### Films that contain niobium: selection by surface energy

The aim is to find, among 13 films that contain niobium, one with a surface energy of 2.08 J/m² to within 0.08 J/m². Candidates are calculated one after another using MACE-MPA-0 in MACE 0.3.16. For each candidate, the mean nearest-neighbour distance is known from earlier calculations and is given here.

```
candidate        crystal structure    film  mean nearest-neighbour distance (Å)
TiNb2CN2(10-10)              P-3m1   8.1 Å                                2.061
Nb2AlC(11-20)             P6_3/mmc   7.8 Å                                2.292
TiNb3O8(010)                  Cmmm   6.9 Å                                1.942
TaNb2CN2(110)                 I4mm   6.6 Å                                2.141
NbAl2Ni(100)                 I-4m2   3.8 Å                                2.500
MgTaNbO6(100)              P-42_1m   9.5 Å                                1.934
NbCoPb(110)           half-Heusler  10.6 Å                                2.577
Nb8Au(110)                  I4/mmm  13.7 Å                                2.828
ZrTiNbN3(11-20)               P3m1   6.2 Å                                2.059
TiNbCN(11-20)                  R3m   4.6 Å                                2.091
NbMo(100)                     P2/m   6.5 Å                                2.632
Nb2W3(010)                    Fmmm   9.0 Å                                2.735
Nb2MoCN2(11-20)              P-6m2   7.4 Å                                2.116
```

Among films that contain niobium, a larger mean nearest-neighbour distance has mostly gone with a higher surface energy in earlier results. The choice of candidate follows this.

Calculation begins with TiNbCN(11-20), which gives 2.82 J/m².

Too high a result leads to MgTaNbO6(100), a candidate with a smaller mean nearest-neighbour distance (1.934 Å). The calculation gives 0.86 J/m².

A straight line through the last two results places the target at a mean nearest-neighbour distance of about 2.032 Å. Of the remaining candidates, ZrTiNbN3(11-20) comes closest (2.059 Å), and it gives 2.11 J/m².

This crystal is therefore the one sought, and the search ends.